Na3TaH6O7 (R3) and its minimum direct gap: a scan of biaxial strain in the (0001) plane

At which biaxial strain in the (0001) plane does the minimum direct gap of Na3TaH6O7 (R3) come to 4.582 eV, within 0.009 eV? Calculations with PBE, run in Quantum ESPRESSO, are used to find out. Calculations are available only at 0, +0.8, +1.6 and +2.4 %.

The search begins at 0 %, which gives 4.691 eV. With the first result too high at an end of the range, only one side of the settings was left to try. Setting +0.8 % came next and yielded 4.634 eV. A straight line through the last two runs reaches the target at about +1.53 %. The nearest available setting is +1.6 %, which gives 4.576 eV. This meets the target within the tolerance, so the search is complete after three runs.